This search finds the biaxial strain in the (0001) plane that gives Mo4Se7S (P3m1) a band gap of 0.573 eV, within 0.003 eV. Each run is an LDA calculation in SIESTA. The geometries used here were relaxed with PBE+D3(BJ) in an earlier step. Calculations are available only at -0.5, 0, +0.5 and +1 %.

Run one, at 0 %: 0.578 eV. One run cannot show the direction for a value above the target. A run at +0.5 % is added and gives 0.564 eV. The search ends without a match. The neighbouring settings 0 % and +0.5 % give results on either side of 0.573 eV, both outside the tolerance. 0 % comes closest, with 0.578 eV. Linear interpolation puts the target at about +0.18 %.